One by one, 11 crystals that contain aluminium can be calculated with revPBE in SIESTA 5.4.2. The question is which of them has an effective electron mass of 0.46 mₑ, within 0.02 mₑ. From earlier calculations, the band gap of each candidate is already known:

```
candidate,structure,band gap (eV)
AlGa5P6,Cm,1.412
YAlN2,P3m1,1.729
Al5Sb3As2,I-4m2,1.112
ZnAl2O4,spinel,3.917
Al4C3,R-3m,1.300
Al6GaP7,R3m,1.600
Sc4AlGaN6,Cm,1.078
AlGa5As6,Cm,0.314
Li2ScAlO4,P-3m1,3.417
LaYAl2O6,R32,4.475
ScAlBi2O6,P4/mmm,0.762
```

Earlier results for crystals that contain aluminium show that those with a larger band gap mostly have a larger effective electron mass. This guides the choice of the next candidate. For Al4C3, the first candidate, the result is 0.34 mₑ. The result lies below the target. We move to a crystal with a larger band gap, YAlN2 (1.729 eV), and get 0.24 mₑ. With YAlN2, the result drifts away from the target instead of toward it, so factors besides band gap play a part. The search moves on. Since the result is too low, the search turns to Li2ScAlO4, whose band gap is larger at 3.417 eV. Its result is 0.46 mₑ. The value lies within the tolerance, which makes this crystal the answer to the search.